Using HSE06@PBE in GPAW 26.7.0, we calculate the electron affinity of 13 films with (10-10) faces one by one until a value of 3.6 eV, within 0.1 eV, turns up. Structural relaxation was done beforehand, with r2SCAN.

For each candidate, the band gap from earlier calculations is listed here.

```json
[
  {"candidate": "CdS(10-10)", "crystal structure": "wurtzite", "film": "3.6 Å", "band gap (eV)": 2.892},
  {"candidate": "CdSe(10-10)", "crystal structure": "wurtzite", "film": "7.5 Å", "band gap (eV)": 2.099},
  {"candidate": "ZnPbSeS(10-10)", "crystal structure": "P6_3mc", "film": "10.2 Å", "band gap (eV)": 1.878},
  {"candidate": "GaP(10-10)", "crystal structure": "wurtzite", "film": "6.6 Å", "band gap (eV)": 2.209},
  {"candidate": "KAlMo2O8(10-10)", "crystal structure": "P-3m1", "film": "4.9 Å", "band gap (eV)": 2.011},
  {"candidate": "Mg2SnS3(10-10)", "crystal structure": "P-3m1", "film": "13.1 Å", "band gap (eV)": 1.657},
  {"candidate": "GaAs(10-10)", "crystal structure": "wurtzite", "film": "3.4 Å", "band gap (eV)": 2.452},
  {"candidate": "Al2GaB3N6(10-10)", "crystal structure": "P31m", "film": "12.8 Å", "band gap (eV)": 3.732},
  {"candidate": "Pb6Te5Se(10-10)", "crystal structure": "P-3m1", "film": "3.9 Å", "band gap (eV)": 0.908},
  {"candidate": "MgTe(10-10)", "crystal structure": "wurtzite", "film": "7.9 Å", "band gap (eV)": 3.297},
  {"candidate": "ZnO(10-10)", "crystal structure": "wurtzite", "film": "5.6 Å", "band gap (eV)": 2.983},
  {"candidate": "AlN(10-10)", "crystal structure": "wurtzite", "film": "8.1 Å", "band gap (eV)": 3.844},
  {"candidate": "MgO(10-10)", "crystal structure": "wurtzite", "film": "14.3 Å", "band gap (eV)": 4.530}
]
```

Earlier results for films with (10-10) faces show that those with a larger band gap mostly have a smaller electron affinity. We use this to guide the choice.

For AlN(10-10), the first crystal calculated, the electron affinity is 2.7 eV. Because the result is too low, CdS(10-10) is calculated next. Its band gap of 2.892 eV is smaller, and it yields 3.5 eV. The result is close enough to 3.6 eV, so we have found the crystal we were after.